**Selection of a crystal with a given maximum zone-centre phonon frequency without LO shift from crystals that contain nickel**

Target: maximum zone-centre phonon frequency without LO shift of 291.74 cm⁻¹, tolerance 6.00 cm⁻¹. Candidates: 9 crystals that contain nickel. Method: PBEsol. Program: GPAW. Calculations are made one candidate at a time.

The following table gives the mean atomic mass of every candidate, which is available in advance.

| candidate | structure | mean atomic mass (u) |
|---|---|---|
| VNiSi | half-Heusler | 45.9 |
| NiS | NiAs type | 45.4 |
| AlNiCu | Imm2 | 49.7 |
| Al3NiCu2 | P-3m1 | 44.5 |
| InNi2Ge | Heusler | 76.2 |
| NiCuAgSn | F-43m | 87.2 |
| NiW | P4/mmm | 121.3 |
| LuNiP | half-Heusler | 88.2 |
| AlGaNiRu | P4mm | 64.1 |

Earlier results for crystals that contain nickel show that those with a higher mean atomic mass mostly have a lower maximum zone-centre phonon frequency without LO shift. This guides the choice of candidates.

For NiCuAgSn, the first crystal calculated, the maximum zone-centre phonon frequency without LO shift comes out as 189.30 cm⁻¹. Since the value falls short of the target, the search moves to a lower mean atomic mass. NiS, at 45.4 u, gives 292.04 cm⁻¹. This crystal meets the criterion, which concludes the search.